### Picking out one of the crystals that contain vanadium by its Debye temperature

The question is which of 12 crystals that contain vanadium has a Debye temperature of 774.21 K, within 20.00 K. We calculate the Debye temperature with PET-OMat-S in UPET, one candidate at a time. From earlier calculations, we already know the mean nearest-neighbour distance of each candidate:

```
candidate,mean nearest-neighbour distance (Å)
VNiSi (half-Heusler),2.368
YScV2O8 (I-4),1.847
ZrV4N5 (R-3m),2.087
ZrVZn (Imma),2.659
TiVSi2 (Immm),2.538
VZnCu2S4 (I-4),2.276
VMoN2 (Imm2),2.123
Ta6V7 (R-3m),2.633
NbVCN (Pmm2),2.160
TaVN (P3m1),2.073
Ti2NbVCr2N6 (P3m1),2.086
V3CN2 (Immm),2.032
```

So for crystals that contain vanadium, the earlier results suggest a rule: when the mean nearest-neighbour distance is larger, the Debye temperature is mostly lower. We use that to pick candidates. First we calculate ZrV4N5. The result is 667.73 K. Too low. We go to a smaller mean nearest-neighbour distance and take V3CN2, whose mean nearest-neighbour distance is 2.032 Å. That gives 782.06 K. This is close enough to the target of 774.21 K, so the search can stop with this crystal.